Among 14 crystals that contain aluminium, one with a bulk modulus of 71 GPa, within 9 GPa, is sought. The bulk modulus is calculated for one candidate at a time at the PBEsol level with VASP. The following table lists the candidates together with their volume per atom, taken from earlier calculations.

```
candidate	volume per atom (Å³)
AlB2N3 (Imm2)	7.247
Al2Se2S (Cm)	23.400
AlIn3Sb4 (Pmm2)	33.171
AlGa2Ag3S6 (P31m)	18.187
Al3SbAsP (C222_1)	23.997
Al2GaBN4 (P3m1)	9.602
Al3GaSb3P (Amm2)	26.857
AlGa2P3 (Imm2)	20.221
AlNiCu2 (P2/m)	11.677
KAlO2 (Fd-3m)	16.056
Al4Ni3Rh (Im-3m)	12.189
AlRu2Mo (Heusler)	13.878
Sc2AlN3 (Immm)	10.322
Al2SbAs (P-3m1)	20.531
```

In previous results for crystals that contain aluminium, the volume per atom and the bulk modulus tend to move in opposite directions, so a larger volume per atom is taken to indicate a lower bulk modulus when candidates are selected.

The first candidate, AlGa2P3, yields a bulk modulus of 86 GPa. The value exceeds the target, so a candidate with a larger volume per atom is chosen. For Al2SbAs (20.531 Å³), 76 GPa is obtained. With this value, the target of 71 GPa is reached, and this crystal was taken as the answer after two runs.